## Locating a desired band gap among crystals of space group P3m1

Among 9 crystals of space group P3m1, one with a band gap of 0.35 eV, within 0.04 eV, was sought by calculating candidates in sequence with FLEUR and LDA (VWN). The geometry of each crystal comes from a prior relaxation with PBEsol.

Below, each candidate is listed with its mean atomic mass, which is already known.

```
candidate  mean atomic mass (u)
HgZnTe2                   130.3
In3P2N                     70.1
GaInSb2                   107.0
Ga3AsP2                    57.7
Al2GaSb3                   81.5
TaNbVC3                    60.1
LaScO3                     46.4
ZnCd2S3                    64.4
Cd4Te3Se                  113.9
```

Among crystals of space group P3m1, a higher mean atomic mass has mostly gone with a smaller band gap in earlier results. This guided the choice of candidates.

A first calculation for ZnCd2S3 gave 1.01 eV.

This is too high, so I turned to a crystal with a higher mean atomic mass: Al2GaSb3, whose mean atomic mass is 81.5 u. It gave 0.37 eV.

That places the crystal within the tolerance, and the search among the candidates ended there.